Goal: among 8 crystals that contain niobium, find one whose formation energy is −0.4717 eV/atom, allowing 0.0300 eV/atom either way. We run r2SCAN in the unnamed plane-wave code for one candidate at a time.

We start from the mean nearest-neighbour distance of the candidates, which earlier calculations have already provided.

| candidate | mean nearest-neighbour distance (Å) |
|---|---|
| Nb2ZnCdO7 (Imma) | 2.019 |
| Nb2CN (P3m1) | 2.030 |
| Hf2TaNbC4 (P4/mmm) | 2.254 |
| TaNb4N5 (I4/mmm) | 2.175 |
| Hf2Nb2C3 (I4/mmm) | 2.215 |
| Ta5NbCN2 (P1) | 2.161 |
| Nb3Al5 (P4/mmm) | 2.800 |
| Nb3Si (P4_2/n) | 2.589 |

In earlier results for crystals that contain niobium, the crystals with a higher formation energy were mostly the ones with a larger mean nearest-neighbour distance, so we use the mean nearest-neighbour distance to guide the search.

Our first calculation is for Ta5NbCN2. The result is −0.9384 eV/atom.

Too low, so the next candidate should have a larger mean nearest-neighbour distance. We take Hf2TaNbC4 (2.254 Å) and get −0.9409 eV/atom.

For Hf2TaNbC4, the value went the wrong way despite the rule of thumb. Clearly the mean nearest-neighbour distance does not tell the whole story, but we keep going. To bring the value up, we choose a crystal with a larger mean nearest-neighbour distance, namely Nb3Si (2.589 Å). The result is −0.4841 eV/atom.

This crystal meets the target of −0.4717 eV/atom within the tolerance, and the search ends.